**Which pressure gives PbBi5 (P-62m) the lattice parameter a we want?**

Calculations with r2SCAN, run in VASP 6.6.1, are used here to find the pressure that brings the lattice parameter a of PbBi5 (P-62m) to 6.0737 Å within 0.0090 Å. Not every setting is open to calculation. Runs can be carried out at 0, 1.5, 3, 4.5 and 6 GPa only.

At 4.5 GPa, the starting point, the result is 6.0300 Å.

It is well established that pressure usually shortens the lattice parameters. Given that the current value is too low, 3 GPa is the natural next choice, and it yields 6.0723 Å.

With that, the target of 6.0737 Å is met within the tolerance after two runs.